The task: find, among 16 crystals that contain copper, a crystal whose maximum zone-centre phonon frequency without LO shift is 360 cm⁻¹, within 20 cm⁻¹. Each candidate gets its own PBEsol calculation in VASP. The next table collects the mean nearest-neighbour distance for each candidate, as found in earlier calculations.

```
candidate     structure  mean nearest-neighbour distance (Å)
ScGaCu2S4         I-42m                                 2.30
CuCl        zinc blende                                 2.29
GaCuS2           P4/mmm                                 2.45
Al3Cu              R-3m                                 2.63
CuPdSnSb           P3m1                                 2.66
VCu3Te4           P-43m                                 2.54
AlCuO2         P6_3/mmc                                 1.87
Tl2CuAuO2          C2/m                                 2.08
CoNiCuSn          F-43m                                 2.55
Al2Cu      antifluorite                                 2.48
Li2CuI3           P-3m1                                 2.87
GaCuTe2           I-42d                                 2.57
CuRu             P4/mmm                                 2.53
Ga2InCuO4         P-6m2                                 1.97
AlCuAg             Imm2                                 2.59
Sc2CuAgO4         P-6m2                                 1.98
```

Among crystals that contain copper, a larger mean nearest-neighbour distance mostly goes with a lower maximum zone-centre phonon frequency without LO shift, according to earlier results. This guides our next pick. Our first choice, VCu3Te4, yields 288 cm⁻¹. We need a higher value, so we choose GaCuS2, with a smaller mean nearest-neighbour distance of 2.45 Å. Its result is 319 cm⁻¹. We fit a straight line to the last two results and read off a mean nearest-neighbour distance of about 2.33 Å. Next is ScGaCu2S4, whose mean nearest-neighbour distance of 2.30 Å is closest. It gives 370 cm⁻¹. This crystal meets the requirement, and we end the search.